The task is to find, among 9 crystals that contain gallium, one with a formation energy of −0.1211 eV/atom within 0.0100 eV/atom. The formation energy is calculated with PBE in Quantum ESPRESSO 7.5, candidate by candidate.

Known mean atomic masses of the candidates:

| candidate | mean atomic mass (u) |
|---|---|
| AlGa2SbAs2 (P3m1) | 73.0 |
| Al2GaSb3 (P3m1) | 81.5 |
| TiAlGa2P4 (Pm) | 42.3 |
| GaAu3 (Cu3Au type) | 165.2 |
| Ga2In5Sb7 (R3m) | 111.8 |
| Sc2Al3GaN6 (Cm) | 27.1 |
| Ga4SbAs2P (Cm) | 72.7 |
| ScGaInN3 (P2_1/m) | 45.3 |
| Al5GaIn6As2P10 (P1) | 56.4 |

For crystals that contain gallium, earlier results link a higher mean atomic mass mostly to a higher formation energy. The next candidate is chosen accordingly.

The first candidate is Al5GaIn6As2P10, with a formation energy of −0.3899 eV/atom.

The value falls short, so we choose a higher mean atomic mass. AlGa2SbAs2, with 73.0 u, gives −0.2895 eV/atom.

A straight line through the last two results puts the target at a mean atomic mass of about 100.8 u. Of the remaining candidates, Ga2In5Sb7 comes nearest (111.8 u) and gives −0.1152 eV/atom.

This is the crystal that was looked for, and the search ends.